We want the pressure at which AlGa3P4 (Amm2) has a lattice parameter b of 7.572 Å, give or take 0.007 Å. I used LDA in GPAW to find it. At the moment the only settings I can compute are 0, 1.5, 3, 4.5 and 6 GPa.

At 0 GPa, the first result is 7.689 Å. The current value is too high. The relevant fact here is that pressure usually shortens the lattice parameters. Following it, the next setting is 1.5 GPa. That run gives 7.649 Å.

A linear estimate through the last two runs points to about 4.4 GPa. 4.5 GPa is the nearest setting available, and it gives 7.576 Å. That is close enough to the target of 7.572 Å, and I stopped there.